Question: at which pressure does the minimum optical phonon frequency of NbFeSb (half-Heusler) reach 235.4 cm⁻¹, within 1.0 cm⁻¹? Answered by calculations with PBEsol in VASP 6.6.1. The calculations can be done at 0, 3, 6 and 12 GPa and at no other settings.

Starting at 3 GPa, the result is 218.1 cm⁻¹. With the value too low and only one run so far, the next run is at 12 GPa. It gives 235.3 cm⁻¹. The target was 235.4 cm⁻¹, and this result is within tolerance. Done.